## Finding the biaxial strain in the (100) plane that gives Ti2TaNbB8 (Pmmm) the wanted density

For Ti2TaNbB8 (Pmmm), we search for the biaxial strain in the (100) plane that gives a density of 6.91 g/cm³, within 0.03 g/cm³. Each run uses PBEsol in VASP. The workflow accepts only -1.5, 0, +1.5 and +3 % as settings, so the answer has to come from this list.

Our first run uses 0 % and returns 7.24 g/cm³. So far the result is too high. We know that stretching a crystal usually lowers its density, so the next run uses +3 % and gives 6.90 g/cm³. This meets the target of 6.91 g/cm³ within the tolerance, which ends the search after two runs.